This part looks for the thickness of a film with (001) faces that gives BaO (rock salt) a band gap of 2.24 eV, within 0.01 eV. All runs use r2SCAN in VASP 6.6.1. The settings we can compute are limited to 5.5, 8.2, 11 and 13.7 Å.

To begin with, we calculate at 8.2 Å and get 2.42 eV.

The value is too high. With a single run we cannot yet tell the direction, so the next run is at 5.5 Å, which gives 2.24 eV.

That is within the tolerance, so the search stops here.